I search for the biaxial strain in the (0001) plane that gives TaNbTe4 (P-6m2) an in-plane stress of −1.40 GPa (tolerance 0.30 GPa), calculating with rev-vdW-DF2 in VASP 6.6.1. The settings available to me are -2, -1, +1 and +2 %, and no others.

First run at −2 %: −2.74 GPa. The last result is too low, and more stretching needs more tensile stress. I therefore chose −1 % as the next setting. Result: −1.31 GPa. That is inside the tolerance, and I need no further runs.